Using FLEUR MaX-R8.1 and WC, we sought the pressure at which the product of resistivity and mean free path of Nb (bcc) comes to 3.663 ×10⁻¹⁶ Ω m², with a tolerance of 0.009 ×10⁻¹⁶ Ω m². Prior to these runs, each structure was relaxed with PBEsol. We can run at 0, 3, 6 and 12 GPa and at no other setting.

The first run, at 0 GPa, gives 3.850 ×10⁻¹⁶ Ω m². Since the first run was already at an end of the range and came out too high, all remaining settings lie on one side. 6 GPa is next and gives 3.749 ×10⁻¹⁶ Ω m².

From a straight line through the last two runs, the estimate is 11.1 GPa. The run at 12 GPa, nearest to it, gives 3.660 ×10⁻¹⁶ Ω m². That is within tolerance, so no further run is needed. The search took three runs.

The table lists every run above in order.

| pressure (GPa) | resistivity × mean free path (×10⁻¹⁶ Ω m²) |
|---|---|
| 0 | 3.850 |
| 6 | 3.749 |
| 12 | 3.660 |